**Search over biaxial strain in the (001) plane for a target in-plane stress in MnFeNi3Pd3 (P-4m2)**

Objective: an in-plane stress of −5.23 GPa ± 0.50 GPa for MnFeNi3Pd3 (P-4m2), reached by adjusting the biaxial strain in the (001) plane. Method: PBEsol, run in VASP 6.6.1. The search is confined to -2, -1, +1 and +2 %, since runs are possible at these settings only.

The first run, at +1 %, gives 2.28 GPa. The result so far is too high, and more stretching needs more tensile stress. On that basis the search continues with −1 %, which returns −2.60 GPa. A straight line through the two latest points meets the target near −2.1 %, so −2 % is chosen. Result: −5.56 GPa. That meets the target of −5.23 GPa within the set tolerance, so no further runs are needed.

All runs from this section are given below in order of execution.

```json
[
  {"strain (%)": 1, "in-plane stress (GPa)": 2.28},
  {"strain (%)": -1, "in-plane stress (GPa)": -2.60},
  {"strain (%)": -2, "in-plane stress (GPa)": -5.56}
]
```